The task is to identify which of 10 films with (0001) faces reaches a work function of 3.73 eV within 0.07 eV. Calculations with PBE in VASP treat one candidate at a time. For each candidate, the mean nearest-neighbour distance is known from earlier calculations and is given below.

```
candidate        crystal structure                              film  mean nearest-neighbour distance (Å)
FeRu(0001)                       –            9 Å, Fe at the surface                                 2.58
ScZn3(0001)               P6_3/mmc                             4.4 Å                                 2.70
Ti3Sn(0001)               P6_3/mmc                             7.1 Å                                 2.87
VSi2(0001)                  P6_422                             8.5 Å                                 2.48
Hf5Si4Sn6(0001)                  –           13 Å, Si at the surface                                 2.79
Pb(0001)                       hcp                            11.9 Å                                 3.45
NiIr2(0001)              CdI2 type                            19.2 Å                                 2.58
Ge4F(0001)                       –  13 Å, H-capped, F at the surface                                 2.19
ZrFe(0001)                       –            8 Å, Fe at the surface                                 2.58
Ag(0001)                       hcp                            12.0 Å                                 2.92
```

Within films with (0001) faces, earlier results link a larger mean nearest-neighbour distance to a smaller value of work function in most cases. The candidates are chosen accordingly.

Starting with Ti3Sn(0001), the work function is found to be 4.20 eV. To bring the value down, the next candidate is Ag(0001), with a larger mean nearest-neighbour distance of 2.92 Å. Its result is 4.41 eV. The result for Ag(0001) moved away from the target, against the rule of thumb, so the mean nearest-neighbour distance does not account for everything. The search continues. Because the result is too high, Pb(0001) is calculated next. Its mean nearest-neighbour distance of 3.45 Å is larger, and it yields 3.75 eV. This is the crystal that was looked for, and the search ends.